# Screening of point defects in crystals that contain nitrogen for a given change in volume per atom

This search aims to identify, among 8 point defects in crystals that contain nitrogen, one whose change in volume per atom equals 0.245 % within 0.060 %. The change in volume per atom of each candidate is computed individually with HSE06 in the unnamed code. The following table gives, for each candidate, the distance to the site's neighbours taken from earlier calculations.

| candidate | crystal structure | defect | mean distance to neighbours (Å) |
|---|---|---|---|
| Hf2TiN3 | P2_1/m | 25% Zr | 2.26 |
| Zr3SiGe2N8 | Imm2 | Nb-doped, cell of 28 atoms | 2.13 |
| Al3AsN2 | I-4m2 | 11.1% Se, −0.75% biaxial strain in the (001) plane | 2.40 |
| MoN | P6_3/mmc | 6.25% Zn | 2.25 |
| ZrN | rock salt | Ta-doped, cell of 54 atoms | 2.24 |
| ZrHfN2 | P-6m2 | Mo-doped, cell of 36 atoms | 2.24 |
| NbN | NiAs type | Pd-doped, cell of 36 atoms | 2.36 |
| TiN | rock salt | Gd-doped, cell of 32 atoms | 2.26 |

In earlier results for point defects in crystals that contain nitrogen, the changes in volume per atom and distances to the site's neighbours mostly rise together: a larger distance to the site's neighbours goes with a larger change in volume per atom. The search draws on this.

The first calculation concerns Ta-doped ZrN. Its change in volume per atom comes out at -0.501 %. The result lies below the target. Moving to a larger distance to the site's neighbours, the next candidate is Hf2TiN3 with 25% Zr (2.26 Å), which gives 0.345 %. Since the value exceeds the target, the next candidate should have a smaller distance to the site's neighbours. The calculation for MoN with 6.25% Zn, whose distance to the site's neighbours is 2.25 Å, gives 0.234 %. This lies within the tolerance, and the crystal is accordingly the one being looked for.